On the strain along [0001] under uniaxial stress required for a given density of SiGe3 (P-6m2)

I searched for the strain along [0001] under uniaxial stress that gives SiGe3 (P-6m2) a density of 4.65 g/cm³, accepting a deviation of 0.01 g/cm³. All runs used r2SCAN with GPAW. Calculations can only be run at the following settings: -2, -1, 0, +1 and +2 %.

At 0 %, the calculation gives 4.61 g/cm³. At this point the result is too low. It is known that stretching a crystal usually lowers its density, so the search moves to −1 %. This gives 4.65 g/cm³. That is close enough to the target of 4.65 g/cm³, and the search concludes after two runs.